# Finding the biaxial strain in the (0001) plane that gives GaBPN (P3m1) a chosen band gap

The task: find the biaxial strain in the (0001) plane at which the band gap of GaBPN (P3m1) comes to 0.434 eV, within 0.010 eV. The runs use TPSS in VASP. Only a limited set of settings is available. It consists of 0, +1.2, +2.4 and +3.6 %.

Run one is at +3.6 %. It yields 0.281 eV.

At the end of the range, the first run gave a value that is too low. That leaves settings on one side only. Next is +1.2 %, which gives 0.437 eV.

The result matches 0.434 eV within the tolerance. We stop here.